### Searching among crystals of space group P3m1 that contain nitrogen for a chosen formation energy

The target is a formation energy of -0.358 eV/atom, with a tolerance of 0.050 eV/atom, and the candidates are 17 crystals of space group P3m1 that contain nitrogen. Their formation energy is calculated one by one with PBEsol in SIESTA.

For each candidate, the volume per atom is already known from earlier calculations. These values are listed below.

| candidate | volume per atom (Å³) |
|---|---|
| HfNbMo2N4 | 10.4 |
| TaWN2 | 12.3 |
| Al3In3Sb2N4 | 18.2 |
| AlWCN | 11.8 |
| ZrW2MoN4 | 10.4 |
| NbVCN | 9.7 |
| Al2InN3 | 12.2 |
| ZrTiRuN3 | 10.2 |
| TaAlCN | 12.5 |
| Al4GaInN6 | 11.5 |
| AlWN2 | 11.1 |
| B2SbN | 12.0 |
| ScAlN2 | 12.3 |
| TiAlCN | 11.0 |
| Al3In3As2N4 | 17.0 |
| AlMoN2 | 11.1 |
| Al3In3P2N4 | 16.3 |

Earlier results for crystals of space group P3m1 that contain nitrogen indicate that a larger volume per atom mostly goes together with a higher formation energy. The choice of candidates was based on this.

The search begins with ZrTiRuN3, for which the calculation gives -1.394 eV/atom.

This is too low, so a crystal with a larger volume per atom is tried next: Al3In3P2N4, whose volume per atom is 16.3 Å³. It gives -0.464 eV/atom.

The last two results define a straight line that reaches the target at a volume per atom of about 17.0 Å³. Of the candidates not yet calculated, Al3In3As2N4 (17.0 Å³) is closest, and its result is -0.379 eV/atom.

The search is complete with Al3In3As2N4, which reaches -0.379 eV/atom and so meets the target of -0.358 eV/atom after three runs.